### The strain along [010] under uniaxial stress that gives TiAlW (Fmm2) a chosen volume per atom

Calculations with PBEsol, run in Quantum ESPRESSO 7.5, were used to find the strain along [010] under uniaxial stress that brings the volume per atom of TiAlW (Fmm2) to 15.433 Å³, allowing a deviation of 0.009 Å³. For this question the available runs cover -2.4, -1.6, -0.8 and 0 % only.

At 0 %, the starting point, the calculation yields 15.616 Å³.

So far the result is too high. It is known that stretching a crystal usually gives it more volume, so -1.6 % is the natural next step, and it gives 15.496 Å³.

A linear estimate from the last two results puts the target near -2.44 %, so the next run is at -2.4 %, the closest setting available, and gives 15.438 Å³.

With this the result falls inside the tolerance, so no further runs are needed.